**Finding the share of Te replaced by S at which BeTe (zinc blende) reaches a target heat capacity at 300 K**

To determine at which share of Te replaced by S the heat capacity at 300 K of BeTe (zinc blende) comes to 20.65 J/(K·mol of atoms) (within 0.10 J/(K·mol of atoms)), we performed a series of PET-OMAD-S calculations with UPET. Runs can be carried out only at 0, 25, 50, 75 and 100 %, with no intermediate settings.

Starting at 100 %, we obtain 18.19 J/(K·mol of atoms). With the first run placed at one end of the range of settings and its result too low, all remaining candidates lie on a single side. Among them, 75 % comes next, and it gives 19.16 J/(K·mol of atoms). From a straight line through the last two points, the target should lie at roughly 37 %. The run at 25 %, the nearest setting available, yields 20.39 J/(K·mol of atoms). Moving in the same direction to 0 %, since the last step had not gone far enough, we find 20.63 J/(K·mol of atoms). This agrees with the target of 20.65 J/(K·mol of atoms) within the tolerance, and the search therefore ends here.